Adjusting pressure in SnSe2 (rutile) until the density matches the target

Using PBEsol in the unnamed code, I vary the pressure until the density of SnSe2 (rutile) is 7.0 g/cm³ to within 0.1 g/cm³. For this, I am restricted to runs at -2, -1, 0, 3, 7, 15, 30, 50, 75 and 100 GPa.

Run 1 at 0 GPa: 5.6 g/cm³.

The current value is too low, and pressure raises the density. That points me to 30 GPa, which came out at 7.4 g/cm³.

Target bracketed by 0 GPa and 30 GPa. Next run at 7 GPa, in between: 6.2 g/cm³.

Drawing a straight line through the last two points puts the target near 22.3 GPa. At 15 GPa, the nearest available, the result is 6.7 g/cm³.

End of search, no setting found. The results for the neighbouring settings 15 GPa and 30 GPa bracket 7.0 g/cm³, yet both miss the tolerance. Best is 15 GPa, giving 6.7 g/cm³. By linear interpolation the target would sit near 21.4 GPa.

The table below collects the runs from this entry in the order I ran them.

| pressure (GPa) | density (g/cm³) |
|---|---|
| 0 | 5.6 |
| 30 | 7.4 |
| 7 | 6.2 |
| 15 | 6.7 |